I search 15 films with (11-20) faces that contain phosphorus for an ionisation energy of 3.73 eV, within 0.10 eV, calculating each candidate in turn with PBEsol in the unnamed plane-wave code. The table gives the band gap of each candidate, taken from earlier calculations.

```
candidate          crystal structure                    film  band gap (eV)
Cs4CdAsP(11-20)                  R3m                   9.3 Å           0.42
Al4GaAsP4(11-20)                 R3m                   3.9 Å           2.03
InBP2(11-20)                     R3m                   9.1 Å           0.24
MgZn2P2(11-20)                     –  8 Å, Zn at the surface           0.90
Al2Ga3SbP4(11-20)                R3m                   3.9 Å           1.75
CaCuP(11-20)                P6_3/mmc                   8.0 Å           0.77
AlInP2(11-20)                   P3m1                   6.0 Å           1.10
CdGeAsP(11-20)                   R3m                   4.1 Å           1.06
Ga4SbAsP2(11-20)                 R3m                   6.0 Å           0.17
SrCaCu2P2(11-20)               P-3m1                   4.0 Å           0.88
Al2In2P3N(11-20)                P3m1                   9.6 Å           0.84
In3AsP2(11-20)                  P3m1                   6.3 Å           0.49
Ga3As2P(11-20)                  P3m1                   7.9 Å           0.97
K4ZnP2(11-20)                   R-3m                  13.9 Å           0.54
Al2InAsP2(11-20)                P3m1                   8.0 Å           1.27
```

The choice follows what earlier results show for films with (11-20) faces that contain phosphorus, namely that the ionisation energy tends to rise with the band gap. My first run is for Cs4CdAsP(11-20), and the result is 2.54 eV. That is too low, so I take a crystal with a larger band gap next: Ga3As2P(11-20), whose band gap is 0.97 eV. It gives 5.09 eV. A linear estimate from the last two results gives a band gap of roughly 0.68 eV. The closest remaining candidate is CaCuP(11-20) (0.77 eV), which yields 3.68 eV. This crystal meets the target, and I end the search.